## Solution sheet: biaxial strain in the (100) plane and the volume per atom of BaSrZr2O6 (Amm2)

The target is a volume per atom of 15.331 Å³ for BaSrZr2O6 (Amm2), within 0.030 Å³. The setting to vary is the biaxial strain in the (100) plane. Each run uses PBE in VASP 6.6.1. The choice of setting is limited to 0, +0.8, +1.6 and +2.4 %.

The first run is at 0 %. It gives 14.888 Å³. The value so far is too low. We know that stretching a crystal usually gives it more volume. So the next setting is +1.6 %. It gives 15.235 Å³. A linear estimate from the last two runs gives about +2.04 %. The closest setting we can use is +2.4 %. The result is 15.407 Å³. The target 15.331 Å³ lies between the results for +1.6 % and +2.4 %. Neither result is within the tolerance. The closest is +2.4 %, with 15.407 Å³. A straight line between the two results reaches the target at about +2.05 %.